The question is at which biaxial strain in the (0001) plane the strain normal to the plane of Au3Pt2 (R-3m) reaches -2.274 %, within 0.200 %. Calculations with PBEsol in the unnamed plane-wave code answer it. No runs can be made at settings other than -2, -1, +1 and +2 %.

The first run is made at -1 %. It gives 1.108 %.
The last result was too high. It follows from physics that a crystal that is stretched in a plane usually gets thinner across it. The search accordingly proceeds to +2 %. The run gives -2.289 %.
The condition is fulfilled. No further runs are needed.
By interpolation, the setting for exactly -2.274 % is about +1.99 %.